Which biaxial strain in the (0001) plane gives WMoN2 (P3m1) a mean nearest-neighbour distance of 2.145 Å? The tolerance is 0.001 Å. Runs with PBE in VASP settle this. Only the settings -4.5, -3, -1.5 and 0 % are available for runs.

A first calculation at 0 % yields 2.165 Å.

The value so far is too high. It is known that stretching a crystal usually moves its atoms apart. The next setting is chosen on the side this points to. That setting is −1.5 %. It gives 2.154 Å.

A straight line through the last two runs reaches the target at about −2.7 %. The nearest available setting is −3 %. It gives 2.145 Å.

The tolerance is met. The search is complete after three runs.